We look for the strain along [0001] under uniaxial stress that gives InP (wurtzite) a band gap of 0.543 eV, to within 0.010 eV. Each run is a PBEsol calculation in VASP 6.6.1. Each run must use one of the listed settings. These are 0, +1.2, +2.4 and +3.6 %.

We start at 0 %. The result is 0.632 eV. At the end of the range, the first run gave a value that is too high. That leaves settings on one side only. Next is +1.2 %, which gives 0.541 eV. Close enough. The target of 0.543 eV is reached, and the search ends after two runs.